Finding the strain along [010] under uniaxial stress at which Ag3Sn (Pmmn) reaches a target transverse strain

In this protocol the strain along [010] under uniaxial stress is varied until the transverse strain of Ag3Sn (Pmmn), calculated with r2SCAN in the unnamed plane-wave code, matches -0.255 % within 0.050 %. Runs are available at -1.5, -0.75, +0.75 and +1.5 % and at no other setting.

The search opens with a run at +1.5 %, which gives -0.535 %. As the current result is too low and a crystal that is stretched in one direction usually shrinks across it, the search continues on the side this indicates, with -0.75 %. That run gives 0.263 %. Fitting a straight line to the last two results suggests a setting of about +0.71 %. The run at +0.75 %, which is closest to this estimate, gives -0.266 %. With this value inside the tolerance, the search is complete after three runs.